At which pressure does MoSi7C8 (R3m) attain a density of 3.83 g/cm³, within a tolerance of 0.01 g/cm³? Calculations with PET-OMAD-S in UPET are used to answer this. The set of admissible settings is restricted to 0, 2, 4 and 6 GPa.

The search begins at 0 GPa, where the result is 3.80 g/cm³. The present value is too low. As pressure raises the density, the appropriate next setting is 4 GPa. The calculation at this setting gives 3.87 g/cm³. On a linear estimate from the last two runs, the target lies near 1.7 GPa. The closest setting available is 2 GPa, and the result there is 3.83 g/cm³. This result is within the tolerance, and the search ends after three runs.